Task: find which of 12 crystals that contain lanthanum has a volume per atom of 13.5 Å³ within 0.5 Å³, calculating the volume per atom with LDA in VASP 6.6.1 for one candidate at a time. Each candidate's mean atomic mass is known beforehand and given below.

| candidate | structure | mean atomic mass (u) |
|---|---|---|
| La2LuAlO6 | R-3 | 58 |
| La2YNbO7 | Ama2 | 52 |
| LaMgSi | I4_1md | 64 |
| La2Co3Cu3 | Pmmm | 81 |
| LaZn | CsCl type | 102 |
| LaYCo2O6 | R32 | 44 |
| La2ScCr | Pmm2 | 94 |
| RbLaF4 | R-3m | 50 |
| LaYO3 | R-3c | 55 |
| LaCe2Ir9 | R3m | 179 |
| LaCuO2 | R-3m | 59 |
| LaTi3Si4 | Pm | 49 |

Guide: for crystals that contain lanthanum, earlier results show a larger volume per atom mostly where the mean atomic mass is higher. First: La2ScCr, giving 24.0 Å³. Too high. Next is LaYCo2O6, whose mean atomic mass is lower (44 u). Result: 10.1 Å³. A straight line through the last two results puts the target at a mean atomic mass of about 56 u. Nearest among those left is LaYO3 (55 u), which gives 14.7 Å³. A linear estimate places the target near a mean atomic mass of 52 u. Of the remaining candidates, La2YNbO7 (52 u) is closest and yields 13.6 Å³. This matches 13.5 Å³ within the tolerance, so this crystal is the one looked for.